# Search for a specified maximum zone-centre phonon frequency without LO shift in crystals with the half-Heusler structure

Which of 11 crystals with the half-Heusler structure has a maximum zone-centre phonon frequency without LO shift of 231 cm⁻¹, within 4 cm⁻¹? We answer this by calculating the maximum zone-centre phonon frequency without LO shift of one candidate after another with r2SCAN in GPAW.

The following table lists the volume per atom of the candidates, taken from earlier calculations.

| candidate | volume per atom (Å³) |
|---|---|
| LiAlGe | 17.88 |
| TaFeSb | 17.29 |
| NaAlGe | 21.06 |
| HfNiSn | 18.71 |
| MgNiBi | 19.85 |
| VFeSb | 15.94 |
| ZrCoAs | 16.30 |
| HfNiSi | 15.91 |
| NbFeSb | 17.35 |
| LiCdBi | 26.84 |
| LiAgSe | 19.81 |

The choice of candidates follows a trend from earlier results for crystals with the half-Heusler structure: a larger volume per atom mostly comes with a lower maximum zone-centre phonon frequency without LO shift. The first candidate is NbFeSb, with a calculated maximum zone-centre phonon frequency without LO shift of 266 cm⁻¹. Since the result exceeds the target, the next candidate has a larger volume per atom. This is LiAgSe (19.81 Å³), which gives 216 cm⁻¹. From the last two results, a linear estimate suggests a volume per atom of about 19.07 Å³. Among the remaining crystals, HfNiSn (18.71 Å³) is closest, and its value is 228 cm⁻¹. It is the crystal that was looked for, and the search ends here.